The task is to pick from 11 crystals of space group P6_3/mmc one whose minimum direct gap is 0.91 eV, to within 0.10 eV. I run LDA calculations in the unnamed plane-wave code for one candidate after another. I start from the mean nearest-neighbour distances found in earlier calculations, listed here for each candidate.

| candidate | mean nearest-neighbour distance (Å) |
|---|---|
| AlInO3 | 1.92 |
| InCuO2 | 1.89 |
| ScAlO3 | 1.89 |
| GaAgO2 | 1.99 |
| InSe | 2.62 |
| Li3Sb | 2.63 |
| GaCuO2 | 1.86 |
| ScN | 2.11 |
| LiScO2 | 1.83 |
| MgMoN2 | 2.11 |
| Zr2SN2 | 2.24 |

Earlier results for crystals of space group P6_3/mmc show that those with a larger mean nearest-neighbour distance mostly have a smaller minimum direct gap. I use this to choose the next candidate. First I calculate GaCuO2: 1.91 eV. The result is above the target. Next I try ScN, whose mean nearest-neighbour distance is larger (2.11 Å), and obtain 0.97 eV. This crystal meets the requirement, and the search ends.